The target is a mean nearest-neighbour distance of 2.2385 Å for Hf2TaNbC4 (C2/m), within 0.0010 Å. To find the shear strain between [010] and [100] that gives it, runs with MACE-MPA-0 in MACE 0.3.16 were made. At present, runs can be set up at 0, +1.12, +2.25 and +3.38 % only.

The first run, at 0 %, gives 2.2634 Å.

Because the opening run already used the outermost setting and came out too high, the search could move in one direction only. The next run used +1.12 %, with the result 2.2566 Å.

According to a straight line through the last two runs, about +4.1 % should meet the target. The run at +3.38 %, the closest setting, gives 2.2389 Å.

This lies within the tolerance, and the search ends here.